Calculations with GFN1-xTB in tblite 0.8.0 were used to find the strain along [0001] under uniaxial stress at which the density of Si3Sn (R3m) came to 3.472 g/cm³, to within 0.005 g/cm³. Runs were available for -3, -1.5, 0, +1.5 and +3 %, and only for these.

The run at 0 % came first and yielded 3.492 g/cm³. The result up to this point was too high, and stretching a crystal usually lowers its density. The search accordingly moved to +1.5 %, where the value was 3.470 g/cm³. With this the target of 3.472 g/cm³ was met within the tolerance, and the search stopped.